# Targeting a given minimum direct gap within crystals of two elements

Which of 8 crystals of two elements has a minimum direct gap of 3.02 eV within 0.06 eV? To answer this, the minimum direct gap was calculated candidate by candidate using N12-SX in VASP. The structures used in these calculations had previously been relaxed with r2SCAN+D3(BJ).

Each candidate is listed below with its mean atomic mass, which was available before the search.

\begin{tabular}{lrr}
\hline
candidate & structure & mean atomic mass (u) \\
\hline
SiO2 & CdI2 type & 20.03 \\
SiSe2 & CdI2 type & 62.01 \\
SnS2 & R-3m & 60.94 \\
HfS2 & R-3m & 80.87 \\
HfS2 & Fd-3m & 80.87 \\
HfS2 & CdI2 type & 80.87 \\
HfS2 & Pa-3 & 80.87 \\
SiS2 & CdI2 type & 30.74 \\
\hline
\end{tabular}

The choice of candidates relied on earlier results for crystals of two elements, in which the minimum direct gap is mostly smaller where the mean atomic mass is higher. The first candidate is HfS2 (Pa-3), with a minimum direct gap of 1.64 eV. The result is too low. The next candidate, SiSe2, has a lower mean atomic mass (62.01 u) and gives 1.97 eV. Since the value falls short of the target, SnS2 was taken next because of its lower mean atomic mass of 60.94 u. The result is 2.55 eV. The value lies below the target. SiS2, whose mean atomic mass is lower at 30.74 u, was calculated next and gives 3.01 eV. This crystal is the one sought, and the search ends after four runs.